Finding the pressure that gives Ge (P6_3/mmc) a chosen lattice parameter c

I want to find the pressure at which Ge (P6_3/mmc) has a lattice parameter c of 13.241 Å, within 0.020 Å. For this I use PBE in SIESTA 5.4.2. My calculations are limited to the following settings: 0, 1.5, 3 and 6 GPa.

The first run, at 0 GPa, gives 13.452 Å.

The value so far is too high. Since pressure usually shortens the lattice parameters, I move to 3 GPa, which gives 13.250 Å. The result lies within the tolerance of the target, so I am done after two runs.